At what biaxial strain in the (0001) plane does the minimum direct gap of GaBP2 (R3m) reach 1.321 eV, within 0.020 eV? Calculations with PBE in ABINIT answer the question. The calculations could be run only at -2, -1, 0, +1 and +2 %.

A first run at +1 % returns 1.076 eV. That is too low. A single run does not show which way to go, so a second run follows at 0 %. It gives 1.161 eV. Drawing a straight line through the last two results points to about −1.9 %. The closest setting we can use is −2 %. It gives 1.318 eV. The value falls within the tolerance. With three runs, the search is complete.